## Volume per atom of HfO2 (P4_2/nmc) as a function of pressure

For HfO2 (P4_2/nmc), which pressure gives a volume per atom of 10.461 Å³? Within 0.020 Å³ is close enough. Calculations with LDA in Quantum ESPRESSO will tell. Runs are only possible at 0, 3, 6, 9 and 12 GPa.

A first calculation at 0 GPa gives 10.588 Å³. So far the value is too high. Since pressure lowers the volume per atom, the search moves to 3 GPa. The result is 10.451 Å³.

The target is met, so the search finishes. Between the runs, interpolation gives about 2.78 GPa for exactly 10.461 Å³.